Task: find which of 12 crystals of space group P4/mbm has a longitudinal speed of sound of 8.96 km/s within 0.20 km/s, calculating the longitudinal speed of sound with PET-OMAD-S in UPET for one candidate at a time. The mean atomic mass, already known, is listed for each candidate:

| candidate | mean atomic mass (u) |
|---|---|
| Nb3C2 | 60.5 |
| ScB2C2 | 18.1 |
| Ta3B2 | 112.9 |
| Li2Ge5 | 53.9 |
| Zr2TaGe2 | 101.7 |
| LiLa2Rh2 | 98.1 |
| Li2Ga5 | 51.8 |
| Li2Cd5 | 82.3 |
| LaB2C2 | 36.9 |
| LiNbO3 | 29.6 |
| Ta3Ga2 | 136.5 |
| YB2C2 | 26.9 |

For crystals of space group P4/mbm, earlier results link a higher mean atomic mass mostly to a lower longitudinal speed of sound. The next candidate is picked accordingly.

1. Start with Zr2TaGe2: 5.05 km/s.
2. Too low, hence LaB2C2, with mean atomic mass 36.9 u, which is lower. It gives 7.54 km/s.
3. The result is too low. ScB2C2, with the lower mean atomic mass of 18.1 u, follows and gives 10.11 km/s.
4. By a straight line through the last two results, the target lies at a mean atomic mass of about 26.5 u, so YB2C2 (26.9 u) is next: 8.98 km/s.

This matches 8.96 km/s within the tolerance, so this crystal is the one looked for.